The aim is to find the pressure at which InGeBi3Te7 (P3m1) has a lattice parameter a of 4.3643 Å, within 0.0050 Å. The lattice parameter a is calculated with rVV10 in the unnamed plane-wave code. The available settings are restricted to 0, 1, 2 and 3 GPa.

Starting point: 0 GPa, with a result of 4.4333 Å. 1 GPa is chosen next because the value so far is too high and pressure usually shortens the lattice parameters. It gives 4.4024 Å. Fitting a straight line to the last two results puts the target near 2.2 GPa. The run is made at 2 GPa, the nearest available setting, and gives 4.3741 Å. The direction was right, the step too short. A run at 3 GPa gives 4.3474 Å. No available setting meets the target. The neighbouring settings 2 GPa and 3 GPa give results on either side of 4.3643 Å, both outside the tolerance. Closest is 2 GPa, with 4.3741 Å. Linear interpolation between the two places the target at about 2.4 GPa.

The table below lists all runs described above in the order in which they were carried out.

| pressure (GPa) | a (Å) |
|---|---|
| 0 | 4.4333 |
| 1 | 4.4024 |
| 2 | 4.3741 |
| 3 | 4.3474 |